# Adjustment of pressure to set the lattice parameter a of CdSn3O4 (Pmm2)

The aim was to find the pressure at which the lattice parameter a of CdSn3O4 (Pmm2) reached 3.7909 Å, within 0.0080 Å. This was answered with PBE+D3(BJ) calculations in VASP 6.6.1. Only the settings 0, 1.5, 3, 4.5 and 6 GPa were available for the runs.

The search began at 0 GPa, which gave 3.8302 Å. The next setting, 3 GPa, was chosen on the side indicated by the fact that pressure usually shortens the lattice parameters, as the value so far was too high. It gave 3.7484 Å.

From the last two runs, a linear estimate pointed to about 1.4 GPa. At 1.5 GPa, the nearest setting available, the result was 3.7857 Å. The value lay within the tolerance, which ended the search.